For 9 crystals of space group Pm, the question is which one has a volume per atom of 11.5 Å³ within 0.5 Å³. Runs use rVV10 with the unnamed code, one crystal at a time. Known values of mean atomic mass for all candidates:

| candidate | mean atomic mass (u) |
|---|---|
| Na2C2SN2O | 18.3 |
| Pt2Mo2Te7Se | 129.5 |
| Zn3SnTeSe3 | 84.9 |
| Sn4TeSeS2 | 93.2 |
| PtMo3Te4Se4 | 109.1 |
| Ge6Sn2Te3Se5 | 90.7 |
| Al4B4PN7 | 17.5 |
| SnPbTeSe | 133.1 |
| Ge4Te2SeS | 82.1 |

In earlier results for crystals of space group Pm, those whose mean atomic mass is higher mostly have a larger volume per atom. The selection follows this rule, restricted to crystals of space group Pm. A first calculation for Ge6Sn2Te3Se5 yields 27.8 Å³. The next candidate, Al4B4PN7, has a lower mean atomic mass of 17.5 u and gives 11.5 Å³. This matches the target of 11.5 Å³ within the tolerance, so the crystal is the one looked for.